# Screen of crystals of three elements by density of states near the Fermi level

Among 11 crystals of three elements, one with a density of states near the Fermi level within 0.02 states/eV per atom of 0.57 states/eV per atom is sought. Calculations with LDA in CP2K 2026.2 are run for one candidate at a time. All structures were first relaxed with rev-vdW-DF2, and these relaxed structures were used here. The mean atomic mass is already known for every candidate and is listed below.

| candidate | mean atomic mass (u) |
|---|---|
| MnPSe3 (C2/m) | 64.56 |
| ScB2N3 (Fmm2) | 18.10 |
| BSbN2 (Pmmn) | 40.15 |
| ScBN2 (Cmm2) | 20.95 |
| ScBN2 (Amm2) | 20.95 |
| Mn2BiP2 (P6_3/mmc) | 76.16 |
| Mn2SbP2 (P6_3/mmc) | 58.72 |
| CrPCl (P-6m2) | 39.47 |
| ZnGeO2 (P4/nmm) | 42.50 |
| B3SbN4 (Pmm2) | 26.28 |
| NiPb2N2 (I4/mmm) | 100.22 |

Among crystals of three elements, a higher mean atomic mass has mostly gone with a higher density of states near the Fermi level in earlier results, and the search uses this as a guide.

The search begins with B3SbN4, which gives 0.21 states/eV per atom.

With the result too low, ZnGeO2 follows, having a higher mean atomic mass of 42.50 u. It gives 0.14 states/eV per atom.

This does not fit the rule of thumb: the result for ZnGeO2 is further from the target, showing that mean atomic mass alone does not settle it. The search continues. Since the value is below the target, a candidate with a higher mean atomic mass is chosen: Mn2SbP2, at 58.72 u. Its result is 0.57 states/eV per atom.

That makes it the crystal sought, and the search stops after three runs.